Among 11 crystals of space group P3m1, one with a volume per atom of 9.16 Å³ to within 0.40 Å³ was sought. Candidates were calculated one at a time with rev-vdW-DF2 in VASP. The mean atomic mass is already known for every candidate and is listed below.

```
candidate,mean atomic mass (u)
BAs,42.9
ZrHfTeSe3,105.7
VMoSe3S,69.3
Ga3In5S8,65.0
Ge2Sb2Se5,87.1
Sc2MnGeTe5,95.1
Ge3Te2Se,92.0
Mo3SnTe5Se3,106.8
Zr2HfTiS8,55.4
AlB5PN5,15.2
SiGe2C,46.3
```

Among crystals of space group P3m1, a higher mean atomic mass has mostly gone with a larger volume per atom in earlier results, and the choice of candidates follows this trend.

1. Calculation starts with Mo3SnTe5Se3, which gives 24.61 Å³.
2. The value lies above the target. The search therefore moves to AlB5PN5, whose mean atomic mass of 15.2 u is lower, and obtains 9.21 Å³.

This crystal is therefore the one sought, and the search ends here.